A search among crystals that contain manganese for a wanted effective hole mass

There are 13 crystals that contain manganese to choose from. The aim is an effective hole mass of 2.65 mₑ, within 0.10 mₑ. Candidates are calculated one after the other with PBE in GPAW. For each candidate, the band gap has already been calculated. We collect these values here.

```
candidate	structure	band gap (eV)
Mg4MnS5	P3m1	0.692
MgMn2Se3	Cmcm	0.532
Ca4MnS5	P-6m2	0.896
Na2MnZnSb2	P-4m2	0.372
Mn2BiI	P-6m2	0.407
MgMnSeS	Pmm2	0.888
TiMnO3	R-3	1.307
MnAl2Te4	I-42m	0.748
Na2MnCl4	Pbam	2.071
NaMnBi	P4/nmm	0.389
MnCdS2	C2/m	0.594
Cs2MnSnTe4	Fddd	0.566
MnZn2Te3	Imm2	0.512
```

The choice is guided by a trend. For crystals that contain manganese, those with a larger band gap mostly show a larger effective hole mass. We begin with Na2MnCl4. The result is 2.81 mₑ. Too high. We move to a smaller band gap and select TiMnO3, with 1.307 eV. There the value is 2.61 mₑ. This is the crystal we were looking for.